Search for the biaxial strain in the (11-20) plane that yields a target density in NbCrCN (P3m1)

For NbCrCN (P3m1), the biaxial strain in the (11-20) plane yielding a density of 6.987 g/cm³ to within 0.010 g/cm³ is sought. SevenNet-l3i5 calculations with SevenNet 0.13.0 are used for this purpose. Calculations were restricted to 0, +1, +2 and +3 %.

An initial run at 0 % yields 7.079 g/cm³. +1 % was tried next, because the value so far was too high and stretching a crystal usually lowers its density. It gave 6.982 g/cm³. The target of 6.987 g/cm³ is thus met within the tolerance, and no further runs were required.